## Selecting from crystals that contain sulfur by band gap

Target: a band gap of 3.14 eV, within 0.10 eV, among 11 crystals that contain sulfur. Candidates are computed one by one using GLLB-SC in GPAW. The geometries come from an earlier r2SCAN relaxation. The mean atomic mass is already known for all candidates:

```json
[
  {"candidate": "Cd4TeSeS2", "structure": "Amm2", "mean atomic mass (u)": 90},
  {"candidate": "ZnPbS2", "structure": "R3m", "mean atomic mass (u)": 84},
  {"candidate": "Zn5CdS6", "structure": "P3m1", "mean atomic mass (u)": 53},
  {"candidate": "Zn3Se2S", "structure": "Cmc2_1", "mean atomic mass (u)": 64},
  {"candidate": "Zn4Be2Cd3Hg3S12", "structure": "Cm", "mean atomic mass (u)": 67},
  {"candidate": "HgPb3Se2S2", "structure": "Cm", "mean atomic mass (u)": 131},
  {"candidate": "SiS2", "structure": "I-42d", "mean atomic mass (u)": 31},
  {"candidate": "Zn4SeS3", "structure": "Cm", "mean atomic mass (u)": 55},
  {"candidate": "Zn2BeSeS2", "structure": "Imm2", "mean atomic mass (u)": 47},
  {"candidate": "Ba2SnPbS4", "structure": "P2_1", "mean atomic mass (u)": 91},
  {"candidate": "MgScS2I", "structure": "I-4m2", "mean atomic mass (u)": 52}
]
```

Earlier results show that, for crystals that contain sulfur, the band gap is mostly smaller when the mean atomic mass is higher. This guides which candidate comes next. First up is Zn3Se2S: 2.78 eV. Too low. Next is Zn4SeS3, with the lower mean atomic mass of 55 u, giving 3.09 eV. The result is within tolerance, so this is the crystal sought, and the search ends after two runs.